Thickness of a film with (110) faces as a control on the minimum direct gap of SrCaTe2 (P4/mmm)

The task was to find the thickness of a film with (110) faces that brought the minimum direct gap of SrCaTe2 (P4/mmm) to 1.64 eV, within 0.01 eV. Calculations were done with LDA in FLEUR. Structural relaxation had been done separately, with r2SCAN. Runs were possible only at 9.7, 12.9, 16.2 and 19.4 Å.

Starting at 16.2 Å, we obtained 1.66 eV. Too high, with no direction known from one run: the next run was at 9.7 Å and gave 1.75 eV. The previous step led away from the target, so 19.4 Å came next. It gave 1.64 eV. This met the target of 1.64 eV within the tolerance after three runs in total.